For BP (zinc blende), which shear strain between [110] and [001] gives a band gap of 1.08 eV, to within 0.01 eV? Calculations with PBEsol, run in Quantum ESPRESSO, will tell us. Calculations are possible at 0, +1.12, +2.25 and +3.38 %, but not at any setting in between.

The first calculation is made at +3.38 % and gives 0.89 eV. At the extreme setting the value is too low. With no setting further out to try, the search has to continue on the opposite side, and +1.12 % is the next candidate. Its result is 1.06 eV. The direction was right but the step too short, so we continue to 0 %, which gives 1.12 eV. The target of 1.08 eV lies between the results for 0 % and +1.12 %, which are neighbouring settings, but neither result falls within the tolerance. The closer of the two is +1.12 %, with 1.06 eV. A straight line between the two results would reach the target at about +0.7 %.